Biaxial strain in the (100) plane and the band gap of TiO2 (Pnma)

Calculations with WC in SIESTA 5.4.2 are used to determine the biaxial strain in the (100) plane at which TiO2 (Pnma) has a band gap of 2.52 eV, within 0.01 eV. The crystal structures were relaxed beforehand with HSE06. Calculations are available only at -1, 0, +1 and +2 %, so the question can be answered only for these settings.

Starting at -1 %, the calculation returns 2.57 eV.

Because the opening run at the extreme end of the range already produced a value above the target, the search could move in one direction only. At 0 % the result was 2.53 eV.

With this value inside the tolerance, no further runs are needed.